The thickness of a film with (110) faces at which SiS2 (I-42d) reaches the mean nearest-neighbour distance I was after

Using PBE in GPAW, I looked for the thickness of a film with (110) faces at which the mean nearest-neighbour distance of SiS2 (I-42d) equals 2.1070 Å to within 0.0020 Å. I could only run the calculations at 7.6, 9.5, 11.4 and 13.4 Å, so the answer has to come from those settings.

At 7.6 Å, the result is 2.0837 Å. Because I had started at an extreme setting and fallen short, there was only one direction left to go. I moved to 11.4 Å and obtained 2.1082 Å. That result lies within the tolerance, so two runs were all it took.